Finding the biaxial strain in the (100) plane that gives YScSi2O7 (C2) a wanted band gap

Using PBEsol in GPAW 26.7.0, the band gap of YScSi2O7 (C2) is calculated at several values of the biaxial strain in the (100) plane until it comes to 4.71 eV, within 0.01 eV. Possible runs are restricted to the settings -0.8, 0, +0.8 and +1.6 %.

A first calculation at 0 % gives 4.76 eV. The value is above the target. With a single point the direction is not yet known, so we try +0.8 % next and get 4.70 eV. That is close enough to the target 4.71 eV, and the search ends after two runs. An interpolation of the runs gives about +0.667 % for exactly 4.71 eV.